**Adjusting pressure to reach a set density for SiC (P6_3mc)**

RPBE calculations in SIESTA are used to find at which pressure the density of SiC (P6_3mc) equals 3.183 g/cm³, within 0.006 g/cm³. The accessible settings are limited to 0, 2, 4 and 6 GPa, and no intermediate values can be run.

A first run at 4 GPa yields 3.169 g/cm³. At this stage the value is too low. Given that pressure raises the density, 6 GPa is the setting to try next, and it gives 3.198 g/cm³. Between the neighbouring settings 4 GPa and 6 GPa lies the target of 3.183 g/cm³, but neither result is within the tolerance. The nearest result belongs to 4 GPa, at 3.169 g/cm³. Interpolating linearly between the two gives about 5.0 GPa as the point where the target would be reached.